Using PBEsol in VASP, I search for the biaxial strain in the (100) plane that gives Mg4Te3Se (P-4m2) a density of 3.72 g/cm³, with a tolerance of 0.01 g/cm³. The available settings are -0.75, 0, +0.75 and +1.5 %. I cannot run the calculation at any other value.

I start at 0 %, which gives 3.69 g/cm³.

At this point the result was too low. It is known that stretching a crystal usually lowers its density, so the next run used -0.75 % and gave 3.72 g/cm³.

This result is close enough to the target of 3.72 g/cm³, and I end the search after two runs.